Crystals of three elements and their band gaps: finding the one we needed

The question was which of 12 crystals of three elements had a band gap of 0.7 eV, within 0.1 eV. We calculated the band gap one candidate at a time, with r2SCAN in GPAW 26.7.0. All the crystal structures had been relaxed beforehand with PBEsol, and those were the structures the calculations used. The mean atomic mass of every candidate was already known and was listed as follows.

| candidate | structure | mean atomic mass (u) |
|---|---|---|
| TaNbRu2 | P4/mmm | 119.0 |
| GaAlN2 | R-3m | 31.2 |
| Ga2PbO4 | Ama2 | 58.7 |
| LiIn2Ir | Heusler | 107.2 |
| AlIn3As4 | P-43m | 83.9 |
| MgIn2O4 | spinel | 45.4 |
| ZrHfSe4 | P-4m2 | 97.6 |
| Al3SbAs2 | P3m1 | 58.8 |
| Nb2SnO6 | R3 | 44.5 |
| Ta2As3P | Cm | 102.9 |
| MgZn5Te6 | Pmm2 | 93.1 |
| GaInO3 | R3c | 46.5 |

Among crystals of three elements, earlier results showed a higher mean atomic mass mostly going with a smaller band gap, and that guided which candidate we picked.

1. First up was Ga2PbO4. Its band gap was 3.9 eV.
2. With the result above the target, we chose TaNbRu2, which had a higher mean atomic mass at 119.0 u, and got 0.0 eV.
3. We drew a straight line through the last two points, which hit the target at a mean atomic mass of about 108.2 u. The closest remaining candidate was LiIn2Ir (107.2 u), and it came out at 0.0 eV.
4. To bring the value up, the next pick had a lower mean atomic mass. It was MgZn5Te6, whose mean atomic mass was 93.1 u, and the result was 2.0 eV.
5. From the last two results, a straight line gave about 102.3 u as the mean atomic mass to aim for. Among the remaining crystals Ta2As3P was closest, at 102.9 u, and it gave 0.0 eV.
6. A straight line through the last two results put the target at a mean atomic mass of about 99.5 u. Of the crystals left, ZrHfSe4 came nearest, with 97.6 u, and it gave 0.6 eV.

That matched 0.7 eV, which made this the crystal we had been after.